For KLaTi2O6 (Amm2), the aim was to find the biaxial strain in the (001) plane at which the band gap reaches 1.89 eV, to within 0.02 eV. The calculations were made with LDA in CP2K 2026.2. The structures were not relaxed in these calculations but had been relaxed with PBE before. Only the settings -1.5, -0.75, 0, +0.75 and +1.5 % can be run, and no values in between.

I began at 0 %, which gave 1.97 eV. Since the value was too high and the direction was not yet known, I made a second run at +1.5 %, obtaining 2.12 eV.

On a straight line through the two latest runs, the target falls at about -0.80 %. The run at -0.75 %, the closest available, gave 1.88 eV. With this result the target is met within the tolerance, after three runs.